**Crystals of space group P3m1 screened for a target mean nearest-neighbour distance**

The aim is to identify, among 8 crystals of space group P3m1, one whose mean nearest-neighbour distance equals 1.9897 Å within 0.0200 Å. Each candidate is calculated separately in GPAW using r2SCAN. The table below gives the known mean atomic mass for every candidate.

```
candidate	mean atomic mass (u)
Ga5GePb2	104.5
Ta2NbMoC2	95.8
Ga3AsPN	54.8
MgGeAs2	61.7
ScGa5N6	39.8
HfTiNbN3	60.2
Si3GeSnC3	39.0
ZnCd2SeS2	72.2
```

For crystals of space group P3m1, previous results show a tendency for the mean nearest-neighbour distance to be larger where the mean atomic mass is higher. This is used to guide the search.

The search begins with Ta2NbMoC2, for which the calculated mean nearest-neighbour distance is 2.1653 Å.

Too high, so ZnCd2SeS2 is tried next, with a lower mean atomic mass of 72.2 u. Its result is 2.4804 Å.

The result for ZnCd2SeS2 runs against the expected trend, moving away from the target. The mean atomic mass therefore offers only partial guidance, and the search continues. With the value too high, Si3GeSnC3 is chosen next for its lower mean atomic mass of 39.0 u. The calculation returns 1.9954 Å.

The deviation from the target is within the tolerance, which identifies this crystal as the one sought.